Identification of a crystal with a specified density among crystals of space group C222

Among 12 crystals of space group C222, a crystal is sought whose density is 4.4 g/cm³, to within 0.2 g/cm³. For this purpose the density is calculated candidate by candidate with PBE using VASP.

For all candidates the mean atomic mass is known in advance. The values are given in the following table.

```
candidate   mean atomic mass (u)
Ta2NbAl6                      69
Zr2NbGe6                      79
Nb2CrSi6                      45
ZrHf2O6                       60
TaNb3Si8                      57
Ta2CrSi6                      65
Ti2VMoSi8                     39
Ti2CrSi6                      35
Zr2HfTiSe8                    87
W2MoGe6                      100
TiSi3O8                       22
Sn2Se6C                       80
```

In earlier results for crystals of space group C222, the density mostly rises with the mean atomic mass, a higher mean atomic mass going with a higher density. This trend guides the selection.

A value of 5.5 g/cm³ results for Zr2HfTiSe8, the first candidate. The value is too high. The next candidate is therefore Zr2NbGe6, whose mean atomic mass is lower, at 79 u, and for which 7.4 g/cm³ is obtained. For Zr2NbGe6, the result departs from the target instead of approaching it. The mean atomic mass therefore cannot be the sole guide, and the search goes on. To lower the result, a crystal with a lower mean atomic mass is required, and Nb2CrSi6, with 45 u, is selected. It gives 5.4 g/cm³. A straight line through the last two points meets the target at a mean atomic mass of about 28 u. The candidate nearest to this among those left is TiSi3O8 (22 u), which gives 3.8 g/cm³. A linear estimate from the last two results puts the target at a mean atomic mass of about 31 u. The closest remaining candidate is Ti2CrSi6 (35 u), for which 4.4 g/cm³ is obtained. Since this value lies within the tolerance, the crystal is identified as the one that was sought, five runs having been made in all.